This section searches for the biaxial strain in the (001) plane that brings the minimum direct gap of Ga3AlN4 (Pm) to 2.53 eV, to within 0.01 eV, using PBE+D3 calculations in SIESTA. The choice is limited to -3, -2, -1 and 0 %, since these are the only settings at which runs can be made.

The first run, at 0 %, gives 2.34 eV. The search began at the edge of the available settings, where the result came out too low. This leaves one direction open, and the run with -1 % gives 2.41 eV.

Following a straight line through the last two runs, the target lies near -2.7 %. The next run uses -3 %, the nearest setting, and gives 2.53 eV. The target, 2.53 eV, is reached within the tolerance, so the search ends.